For TaNb3C2N2 (Pmm2), which biaxial strain in the (001) plane gives a volume per atom of 11.069 Å³? A result within 0.010 Å³ counts. We find out with PET-OMAD-S in UPET 0.3.1. Keep the available settings in mind. They are 0, +0.5, +1 and +1.5 %, and nothing in between.

The first run, at 0 %, gives 10.967 Å³. The last value was too low. Since stretching a crystal usually gives it more volume, the right move is toward +1 %. The result there is 11.116 Å³. The linear estimate from the last two runs is about +0.68 %. The nearest setting is +0.5 %. There we get 11.041 Å³. The settings +0.5 % and +1 % are neighbours, and the target of 11.069 Å³ lies between their results. Neither result is within the tolerance, though. The closest is +0.5 %, with 11.041 Å³. A straight line between the two results reaches the target at about +0.69 %.

Here are all the runs from above, in the order in which they were done.

```
strain (%)  volume per atom (Å³)
0                         10.967
1                         11.116
0.5                       11.041
```